Our question concerns LiPd (CsCl type): what biaxial strain in the (001) plane brings its density to 7.38 g/cm³, give or take 0.01 g/cm³? To find out, we run PET-OMAD-S calculations in UPET. Only -1, 0, +1 and +2 % are available as settings for the runs, and any answer must be chosen from among them.

We begin with a run at +2 %, which gives 7.29 g/cm³.

Since the value is too low and stretching a crystal usually lowers its density, there is no need to test settings on the other side. The next run, at 0 %, produces 7.42 g/cm³.

If we draw a straight line through the two most recent results, it meets the target near +0.6 %. We therefore run at +1 %, the closest setting we can use, and get 7.36 g/cm³.

No available setting meets the target of 7.38 g/cm³. It lies between the results for the neighbouring settings 0 % and +1 %, yet both miss it by more than the tolerance allows. Of these, +1 % comes closest with 7.36 g/cm³, while linear interpolation between them places the target at roughly +0.7 %.